The aim is to find the strain along [110] under uniaxial stress at which the volume per atom of BeSe (zinc blende) comes to 16.58 Å³, within 0.02 Å³. Calculations with LDA in GPAW are used for this. Runs can be carried out at the following settings only: -2, -1, 0, +1 and +2 %.

A first run is made at -1 %. It gives 16.38 Å³. It is known that stretching a crystal usually gives it more volume. With the current value too low, this points to 0 % as the next setting, which gives 16.48 Å³. Drawing a straight line through the last two results places the target at about +1.0 %. The run is made at +1 %, the nearest setting, and gives 16.57 Å³. The target is 16.58 Å³, and this result falls within the tolerance. The search ends after three runs.